# Crystals of three elements: picking one by its elastic constant C12

Among 10 crystals of three elements, we want the one that reaches an elastic constant C12 of 66 GPa, within 6 GPa. We compute the elastic constant C12 with r2SCAN in the unnamed code, one crystal after another.

We know the volume per atom of every candidate from earlier calculations. The table shows them.

```json
[
  {"candidate": "Y2Sc2Si3", "structure": "P-6m2", "volume per atom (Å³)": 25.443},
  {"candidate": "Zr2RuB", "structure": "P6_3/mmc", "volume per atom (Å³)": 16.461},
  {"candidate": "LiMgSb", "structure": "P4/nmm", "volume per atom (Å³)": 21.534},
  {"candidate": "VSiC2", "structure": "P3m1", "volume per atom (Å³)": 10.898},
  {"candidate": "CsSnI3", "structure": "cubic perovskite", "volume per atom (Å³)": 48.198},
  {"candidate": "TaNbC2", "structure": "P-4m2", "volume per atom (Å³)": 14.021},
  {"candidate": "Nb4CN3", "structure": "P4/mmm", "volume per atom (Å³)": 10.863},
  {"candidate": "CaWO4", "structure": "I4_1/a", "volume per atom (Å³)": 12.989},
  {"candidate": "GaNiCu", "structure": "P3m1", "volume per atom (Å³)": 12.245},
  {"candidate": "VRuSi", "structure": "half-Heusler", "volume per atom (Å³)": 15.298}
]
```

Among crystals of three elements, a larger volume per atom mostly goes with a lower elastic constant C12, judging by earlier results. That guides our choice here.

We try TaNbC2 first and find 161 GPa. Too high. We move to a larger volume per atom and take Y2Sc2Si3, whose volume per atom is 25.443 Å³. It gives 65 GPa. So this is the crystal we are looking for, and we stop after two runs.